Crystals that contain molybdenum: looking for a suitable minimum direct gap

Among 11 crystals that contain molybdenum, the aim was to find one whose minimum direct gap is 2.389 eV, give or take 0.030 eV. Each candidate was calculated in turn with rVV10, using VASP.

Here are the formation energies of the candidates, as known from previous calculations:

| candidate | formation energy (eV/atom) |
|---|---|
| WMo3Se6S2 (P3m1) | -0.64 |
| WMo3Te6Se2 (P3m1) | -0.21 |
| WMoTeS3 (P2_1/m) | -0.69 |
| MoTe2 (P6_3/mmc) | -0.17 |
| WMoO6 (Pmc2_1) | -2.18 |
| WMo3Te3Se5 (P3m1) | -0.36 |
| WMoTe3S (P3m1) | -0.22 |
| Mo4Te7Se (P3m1) | -0.21 |
| Mo2SeS3 (P3m1) | -0.86 |
| W3MoTe8 (P-6m2) | -0.02 |
| CrMoO6 (Pm) | -1.88 |

Earlier results for crystals that contain molybdenum show that those with a higher formation energy mostly have a smaller minimum direct gap, and I used that to guide the choice.

The search began with WMoTe3S, giving 0.665 eV. Too low, so I moved to a crystal with a lower formation energy, namely WMoO6 (-2.18 eV/atom), which gave 2.372 eV. So this is the crystal in question, and the search ended after two runs.